Selecting from crystals that contain germanium by mean nearest-neighbour distance

Problem: find one of 14 crystals that contain germanium with a mean nearest-neighbour distance of 2.51 Å, allowing 0.03 Å. Calculations use r2SCAN in the unnamed plane-wave code, one candidate at a time.

For all candidates, the mean atomic mass is available beforehand:

```
candidate,structure,mean atomic mass (u)
BeCu2GeTeSe3,P1,71.66
Ti3TaSi6Ge2,C2,53.19
Sc2GeTe,R-3m,72.54
Fe3Ge,P6_3/mmc,60.04
SiGeSn,P3m1,73.14
ZrGe2SnO8,P-1,40.27
TiGe,Cmcm,60.25
YNbBe2SiGe,P3m1,50.09
WGeC2,P-4m2,70.12
Mg2GeSnN4,Pc,37.00
Zn2GeSnO6,R3,41.81
HfTiGe2,P4/mmm,92.90
Ge2SeS,R-3m,64.07
MgAg2GeSe2S2,Fmm2,66.84
```

In earlier results for crystals that contain germanium, crystals with a higher mean atomic mass mostly have a larger mean nearest-neighbour distance. This rule, which applies to crystals that contain germanium, directs the search.

The first candidate is BeCu2GeTeSe3. Its mean nearest-neighbour distance comes out as 2.33 Å. The result falls short of the target. We therefore choose SiGeSn, whose mean atomic mass is higher (73.14 u), and obtain 2.52 Å. This crystal is the one sought, and the search ends.